The goal is to find the biaxial strain in the (100) plane that brings the effective hole mass of BiSbS3 (C2) to 1.18 mₑ, with a tolerance of 0.01 mₑ. Each run is a PBE calculation in VASP 6.6.1. Keep in mind that runs exist for 0, +1.2, +2.4 and +3.6 % only.

The calculation at 0 % comes out at 1.06 mₑ. Our first run sat at the end of the range of settings, and its value came out too low. Only settings on one side remain, so we try +1.2 % next, which gives 1.11 mₑ. Drawing a straight line through the last two results, we expect the target at about +2.9 %. We run at the closest available setting, +2.4 %, and get 1.15 mₑ. A linear estimate based on the last two runs points to about +3.3 %. We take the nearest available setting, +3.6 %, which gives 1.18 mₑ. This lies within the tolerance of the target, so no further runs are needed.

The table below lists all the runs described above, in the order in which they were made.

| strain (%) | hole mass (mₑ) |
|---|---|
| 0 | 1.06 |
| 1.2 | 1.11 |
| 2.4 | 1.15 |
| 3.6 | 1.18 |